Among 14 crystals of four elements, I'm looking for one whose mean nearest-neighbour distance comes to 2.2844 Å, within 0.0100 Å. Method: optB88-vdW+U in VASP 6.6.1, one candidate per run.

The mean atomic mass is already known for each candidate:

```json
[
  {"candidate": "Ba2TiPbO6 (P4mm)", "mean atomic mass (u)": 62.6},
  {"candidate": "InGaZnO4 (Imma)", "mean atomic mass (u)": 44.8},
  {"candidate": "Sr2ZrSnO6 (P4/mmm)", "mean atomic mass (u)": 48.1},
  {"candidate": "Ba2SnPbO6 (P4/mmm)", "mean atomic mass (u)": 69.7},
  {"candidate": "Sr2TiSnO6 (P4/mmm)", "mean atomic mass (u)": 43.8},
  {"candidate": "Sr2NbSnO6 (P4/mmm)", "mean atomic mass (u)": 48.3},
  {"candidate": "HfTiNb2O8 (Cmm2)", "mean atomic mass (u)": 45.0},
  {"candidate": "MgGaInO4 (Imma)", "mean atomic mass (u)": 39.0},
  {"candidate": "KSrZr2O6 (P4/mmm)", "mean atomic mass (u)": 40.5},
  {"candidate": "MgZn3SeS3 (P3m1)", "mean atomic mass (u)": 49.4},
  {"candidate": "Zn3HgSeS3 (P3m1)", "mean atomic mass (u)": 71.5},
  {"candidate": "KSrHf2O6 (P4/mmm)", "mean atomic mass (u)": 58.0},
  {"candidate": "KSrTi2O6 (P4/mmm)", "mean atomic mass (u)": 31.8},
  {"candidate": "Ba2HfPbO6 (P4/mmm)", "mean atomic mass (u)": 75.6}
]
```

The choice leans on earlier results for crystals of four elements, where a higher mean atomic mass has mostly meant a larger mean nearest-neighbour distance.

1. Starting with Sr2NbSnO6, the calculated mean nearest-neighbour distance is 2.2147 Å.
2. That's too low, so next is a crystal with a higher mean atomic mass: KSrHf2O6, at 58.0 u. It gives 2.2359 Å.
3. The result is below the target, so the next candidate should have a higher mean atomic mass. Ba2SnPbO6 has 69.7 u and comes out at 2.2780 Å.

That is the one. Finished after three runs.